## Tuning the change in volume per atom of KNaO (half-Heusler) by pressure

Using CP2K with PBE+D3(BJ), I determine at which pressure the change in volume per atom of KNaO (half-Heusler) is −25.400 %, to within 0.700 %. The protocol allows runs at 5, 10, 15 and 20 GPa and at no other settings.

The first run, at 15 GPa, gives −21.273 %. This is too high. With only one run, I cannot tell which way to go, so I try 5 GPa next. It gives −10.076 %. I estimate the target at about 18.7 GPa with a straight line through the previous two runs. Running at 20 GPa, the nearest setting, I obtain −24.968 %. The result lies within the tolerance. I end the search after three runs.

Below, the runs described in this protocol are given in the order in which I made them.

| pressure (GPa) | change in volume (%) |
|---|---|
| 15 | −21.273 |
| 5 | −10.076 |
| 20 | −24.968 |